We looked for a crystal among 10 crystals that contain gallium whose band gap is 1.277 eV, within 0.080 eV, calculating one candidate at a time using HSE06+D3 in VASP.

Below are the candidates with their mean atomic mass, a property known in advance.

| candidate | structure | mean atomic mass (u) |
|---|---|---|
| Ga2Se5 | C2/m | 76.33 |
| GaSe | R-3m | 74.35 |
| Mg2Ga2Te2S3 | P-3m1 | 59.94 |
| GaBN2 | P-6m2 | 27.14 |
| Ga2SeS | Cm | 62.62 |
| Ga4Se3S | Pm | 68.48 |
| GaHgCl4 | P-1 | 68.69 |
| Ga2Te5 | C2/m | 111.06 |
| Ga2Bi2Te3S3 | Pm | 103.64 |
| Al3GaTe10 | P1 | 101.90 |

For crystals that contain gallium, previous calculations suggest a simple rule: where the mean atomic mass is higher, the band gap is mostly smaller. The next candidate is picked accordingly.

The first candidate is GaHgCl4, whose band gap comes out at 3.947 eV.

That is too high, so a crystal with a higher mean atomic mass comes next: Ga2Te5, with a mean atomic mass of 111.06 u. It gives 0.861 eV.

Drawing a straight line through the two most recent results gives a mean atomic mass of roughly 105.35 u. Among those left, Ga2Bi2Te3S3 (103.64 u) is nearest, and its result is 0.486 eV.

Here Ga2Bi2Te3S3 moved the result away from the target, against expectation from the rule of thumb. The mean atomic mass alone does not settle it, and we go on. Since the value is too low, the next candidate should have a lower mean atomic mass. That is Ga2Se5, at 76.33 u, and it yields 1.969 eV.

The result lies above the target. We therefore moved to a higher mean atomic mass and tried Al3GaTe10 (101.90 u), which gives 1.236 eV.

That matches the target of 1.277 eV, and the search ends with this crystal.